This memo reports a search for the share of Sb replaced by As at which Li3Sb (P6_3/mmc) has a mean nearest-neighbour distance of 2.5409 Å, to within 0.0060 Å. All runs use AM05 in VASP. Only the following settings can be checked: 0, 33.3, 50, 83.3 and 100 %.

First, at 0 %: 2.6972 Å. The first run used the setting at one end of the range, and its value came out too high. Only settings on one side remain, so 50 % is next. It gives 2.5899 Å.

From the last two points, a linear estimate places the target at about 73 %. The run at 83.3 %, the closest setting, returns 2.5591 Å. The last step went the right way but not far enough, so 100 %, further on, is next. It gives 2.5444 Å. That is within tolerance of the target, so the search stops here.

For reference, the runs are tabulated here in the sequence in which they were carried out.

<table>
<tr><th>share replaced (%)</th><th>mean nearest-neighbour distance (Å)</th></tr>
<tr><td>0</td><td>2.6972</td></tr>
<tr><td>50</td><td>2.5899</td></tr>
<tr><td>83.3</td><td>2.5591</td></tr>
<tr><td>100</td><td>2.5444</td></tr>
</table>